The task is to find a minimum direct gap of 3.48 eV, within 0.20 eV, among 9 crystals that contain silicon. Candidates are calculated one at a time using PBE in GPAW 26.7.0. Before these calculations, all structures were relaxed with a different method, r2SCAN.

The known mean atomic mass of all candidates is listed in the following table.

| candidate | mean atomic mass (u) |
|---|---|
| SnSiO4 (I-4) | 35.13 |
| Si3Ge (P-4m2) | 39.22 |
| SiGeO4 (P1) | 27.45 |
| SiGe3 (Imm2) | 61.49 |
| ZnSiP2 (I-42d) | 38.85 |
| SiGe5 (I-4m2) | 65.21 |
| K2SiF6 (Fm-3m) | 24.47 |
| Mg3Si2Ge2SnN8 (P1) | 31.57 |
| Hf4SiGeSn2O16 (P-4m2) | 54.50 |

Candidates are chosen using a trend seen in earlier results for crystals that contain silicon. Those with a higher mean atomic mass mostly show a smaller minimum direct gap.

1. The first candidate is Si3Ge, and its minimum direct gap comes out as 0.72 eV.
2. Too low. The next choice is K2SiF6, whose mean atomic mass of 24.47 u is lower, and its result is 7.66 eV.
3. This is too high, so the next candidate has a higher mean atomic mass: ZnSiP2, with 38.85 u. It gives 1.31 eV.
4. Linear estimate from the last two results: a mean atomic mass of about 33.94 u. The nearest remaining candidate, SnSiO4 at 35.13 u, gives 3.61 eV.

This crystal falls within the tolerance and is therefore the match. The search took four runs.